## Matching a wanted density of states near the Fermi level across crystals that contain tantalum

The task: find one of 11 crystals that contain tantalum whose density of states near the Fermi level is 0.955 states/eV per atom, within 0.030 states/eV per atom. We calculate candidates one by one with r2SCAN in VASP 6.6.1.

For each candidate, earlier calculations provide the volume per atom. We list these values below.

<table>
<tr><th>candidate</th><th>structure</th><th>volume per atom (Å³)</th></tr>
<tr><td>Ta3Ge</td><td>Pm-3n</td><td>17.08</td></tr>
<tr><td>Ti4Ta2CN</td><td>P-3m1</td><td>14.09</td></tr>
<tr><td>Ta2VC3</td><td>Immm</td><td>10.53</td></tr>
<tr><td>Ta3W5</td><td>Pmmm</td><td>16.60</td></tr>
<tr><td>Ta2AlC</td><td>P6_3/mmc</td><td>14.29</td></tr>
<tr><td>TaSi3C4</td><td>P3m1</td><td>11.35</td></tr>
<tr><td>Ta5NbN3</td><td>Cm</td><td>13.35</td></tr>
<tr><td>TiTaMo2</td><td>P4/mmm</td><td>16.25</td></tr>
<tr><td>TiTa3Mo4</td><td>Cmm2</td><td>16.61</td></tr>
<tr><td>LuYZrTa</td><td>Pmm2</td><td>24.67</td></tr>
<tr><td>Ta6PtRh</td><td>P4/mmm</td><td>17.19</td></tr>
</table>

Earlier results for crystals that contain tantalum show that those with a larger volume per atom mostly have a higher density of states near the Fermi level. We use this to guide the choice.

First we calculate Ta2VC3. We get 0.422 states/eV per atom.

Too low. Ta3W5 has a larger volume per atom, 16.60 Å³. Its result is 0.516 states/eV per atom.

The value falls short. We choose LuYZrTa, whose volume per atom of 24.67 Å³ is larger. The calculation yields 0.963 states/eV per atom.

The answer is LuYZrTa. It gives 0.963 states/eV per atom, after three runs in total.